The candidates are 9 crystals that contain caesium. The goal is a mean nearest-neighbour distance of 2.689 Å, within 0.040 Å. Each candidate is calculated separately with PBE in VASP.

The following table lists the mean atomic mass of the candidates, which is already known.

| candidate | structure | mean atomic mass (u) |
|---|---|---|
| Cs2Pb2Br3Cl3 | Amm2 | 102.63 |
| Cs2NbSbO6 | P4/mmm | 57.65 |
| Cs3Rb3Br2O2 | Fmmm | 84.69 |
| CsCl | CsCl type | 84.18 |
| CsCoCl3 | P6_3/mmc | 59.64 |
| Cs2PtBr6 | Fm-3m | 104.48 |
| Cs2InAuBr6 | Pmn2_1 | 105.70 |
| Cs4Na3LiSi2O8 | P1 | 43.98 |
| CsSe2O6 | Fd-3m | 42.98 |

Among crystals that contain caesium, a higher mean atomic mass mostly goes with a larger mean nearest-neighbour distance. The search uses this to choose the next candidate.

The search starts with CsSe2O6. The result is 2.024 Å.

The target is higher than this result. The next choice is Cs3Rb3Br2O2, whose mean atomic mass is higher, at 84.69 u. It gives 3.081 Å.

Since the value is too high, the next crystal needs a lower mean atomic mass. CsCoCl3 has a mean atomic mass of 59.64 u. Its calculated value is 2.689 Å.

The target of 2.689 Å is met by this crystal. The search stops after three runs.